## Locating the biaxial strain in the (010) plane at which Si3GeO8 (Cmmm) reaches a set minimum direct gap

We search for the biaxial strain in the (010) plane that brings the minimum direct gap of Si3GeO8 (Cmmm) to 4.08 eV, allowing 0.07 eV, using PBE in CP2K. Runs are possible only at -3, -1.5, 0, +1.5 and +3 %, so the answer is limited to these settings.

The search begins at 0 %, which gives 3.41 eV. The first value is too low, and one point gives no direction. The run at −1.5 % returns 3.73 eV. A straight line through the last two runs reaches the target at about −3.1 %. The nearest available setting is −3 %, which gives 4.05 eV. With this, the target is met and the search is complete.